# Which strain along [010] under uniaxial stress gives HfTi7Si8 (Pm) the wanted mean nearest-neighbour distance

Target: a mean nearest-neighbour distance of 2.4836 Å ± 0.0007 Å for HfTi7Si8 (Pm), by adjusting the strain along [010] under uniaxial stress. Calculations: r2SCAN, the unnamed code. The calculations can be run at -1, -0.5, 0, +0.5 and +1 % and at no other settings.

A first run at 0 % yields 2.4868 Å.

Stretching a crystal usually moves its atoms apart. With the value so far too high, the search continues at -0.5 %, which yields 2.4832 Å. The result lies within the tolerance, and the search ends after two runs.